### Searching among crystals of space group R3m for a prescribed volume per atom

Which of 12 crystals of space group R3m attains a volume per atom of 15.9 Å³, within a tolerance of 0.4 Å³? Candidates are calculated in turn, at the HSE06 level in VASP 6.6.1. The following table lists the known mean atomic mass of all candidates.

```
candidate   mean atomic mass (u)
ZnAlAsSe                    61.6
ZnAlSbSe                    73.3
GaCdAsSe                    84.0
InCdAsTe                   107.4
Mg2Zn3Se4S                  59.3
AlCdSbSe                    85.0
AlCdPS                      50.6
ZnAlPSe                     50.6
MgAlSbTe                    75.2
Zn4CdSe3S2                  67.5
KNO3                        20.2
ZnHg2PbSe4                 123.7
```

Among crystals of space group R3m, a higher mean atomic mass has generally gone together with a larger volume per atom in earlier results. The search makes use of this.

First in line is Mg2Zn3Se4S, with a calculated volume per atom of 23.6 Å³. To lower the result, a candidate with a lower mean atomic mass is needed, and KNO3 (20.2 u) is calculated next, giving 16.1 Å³. This is the crystal that was looked for, and no further candidates need be examined.